We look for a shear modulus of 36 GPa, within 2 GPa, among 13 crystals that contain gold. The candidates are calculated one after the other with PBEsol, run in the unnamed plane-wave code. Earlier calculations give the volume per atom of each candidate. The table below lists these values.

| candidate | volume per atom (Å³) |
|---|---|
| ScAuGe (half-Heusler) | 19.8 |
| AgAu (P4/mmm) | 16.8 |
| Mn6AlAuC2 (P4/mmm) | 11.1 |
| BaAl2AuGe (I4mm) | 21.8 |
| VAu (P4/nmm) | 15.0 |
| Sc3AuRu2 (P4/mmm) | 16.8 |
| AgAuSn2 (P-3m1) | 22.6 |
| In3Ni2Au (Cmmm) | 18.4 |
| Al2Au2SeS3 (C2) | 20.8 |
| Au4W (I4/m) | 16.6 |
| LaAuPb (P6_3mc) | 26.3 |
| AuSn3 (Cu3Au type) | 23.7 |
| In2Ni2Au (P3m1) | 16.6 |

A trend from earlier results guides the choice. Among crystals that contain gold, those whose volume per atom is larger mostly have a shear modulus that is lower.

1. We start the search with Au4W and obtain 39 GPa.
2. We are above the target, so the next crystal should have a larger volume per atom. AgAu fits, with 16.8 Å³, and gives 35 GPa.

That value is near enough to the target, and we stop here with this crystal.